Which of 12 crystals of space group P-4m2 that contain platinum has a density of states near the Fermi level of 0.56 states/eV per atom, within 0.03 states/eV per atom? The density of states near the Fermi level is calculated for one candidate at a time, with PBE in VASP. Earlier calculations give the volume per atom for every candidate, as shown in the table.

```
candidate   volume per atom (Å³)
CrFeNi3Pt3                 13.18
Fe2Co3Pt3                  13.13
Fe3Ni3Pt2                  12.63
Mn3Co3Pt2                  13.00
TiFeNi3Pt3                 13.40
Fe3Co3Pt2                  12.64
NiPt2IrGe2                 14.94
FeNi3CuPt3                 13.07
FeNi3PdPt3                 13.49
MnCoNi3Pt3                 13.17
Co2PdPtSi2                 13.86
GaIn3Pt2                   21.61
```

Within crystals of space group P-4m2 that contain platinum, those with a larger volume per atom have mostly shown a lower density of states near the Fermi level in earlier results, and this guides the search.

1. The first candidate is Mn3Co3Pt2, and its density of states near the Fermi level comes out as 1.47 states/eV per atom.
2. To bring the value down, the search moves to a larger volume per atom. With 14.94 Å³, NiPt2IrGe2 is chosen, and it gives 0.38 states/eV per atom.
3. A linear estimate from the last two results places the target near a volume per atom of 14.62 Å³. The closest remaining candidate is Co2PdPtSi2 (13.86 Å³), which yields 0.51 states/eV per atom.
4. A linear estimate based on the last two results points to a volume per atom of about 13.44 Å³, and TiFeNi3Pt3, the nearest remaining candidate at 13.40 Å³, yields 0.56 states/eV per atom.

With this result, the search has found its crystal after four runs.